The aim here is a volume per atom of 24.56 Å³ for Ge3Sn (P-3m1), to within 0.07 Å³, by adjusting the biaxial strain in the (0001) plane. Each trial is a calculation with LDA in CP2K. It helps to keep in mind that the calculations cover just -1.6, -0.8, 0, +0.8 and +1.6 %, and nothing beyond these settings.

The search opens at −1.6 %, with a result of 23.86 Å³. The value so far is too low. Since stretching a crystal usually gives it more volume, the next setting to try is 0 %, on the side this points to. It gives 24.51 Å³. With this, the target of 24.56 Å³ is met within the tolerance, and no further runs are needed.